Which biaxial strain in its plane gives PbO (single layer) a minimum direct gap of 2.311 eV? A deviation of up to 0.020 eV is accepted. The minimum direct gap is calculated with PBE in GPAW 26.7.0. Only -2, -1, 0, +1 and +2 % are open to calculation.

We start at 0 % and get 2.552 eV. That is too high. One run does not show which way to go, so we try +2 %. This gives 2.309 eV. This meets the target, 2.311 eV, within the tolerance. The search took two runs.